## Searching among crystals that contain mercury for a chosen mean nearest-neighbour distance

Among 8 crystals that contain mercury, we look for one whose mean nearest-neighbour distance is 2.657 Å, to within 0.030 Å. Each candidate is calculated separately with optB88-vdW, using SIESTA 5.4.2. Below, the candidates are listed with their mean atomic mass, which we know beforehand.

\begin{tabular}{lrr}
\hline
candidate & structure & mean atomic mass (u) \\
\hline
MgHgI4 & P-4m2 & 122 \\
Zn2Cd3HgSe6 & P3m1 & 95 \\
TiHgCO & P3m1 & 69 \\
ZrHgCO & P3m1 & 80 \\
ZnHg6Te6Se & R3m & 151 \\
HfHgCO & P3m1 & 102 \\
HgCdSe2 & P3m1 & 118 \\
Cu2HgSiO4 & Pmn2\_1 & 52 \\
\hline
\end{tabular}

In earlier results for crystals that contain mercury, crystals whose mean atomic mass is higher mostly have a mean nearest-neighbour distance that is larger. This gives us a reasonable order in which to try the candidates. We start the search with MgHgI4 and obtain 2.822 Å. That lies above the target, so we look for a lower mean atomic mass. The choice is HfHgCO, whose mean atomic mass is 102 u, and the result is 2.058 Å. The last two results give a linear estimate. The target should lie at a mean atomic mass of about 118 u. Among those left, HgCdSe2 is closest at 118 u. It yields 2.669 Å. This is close enough to the target, so we have found the crystal in question.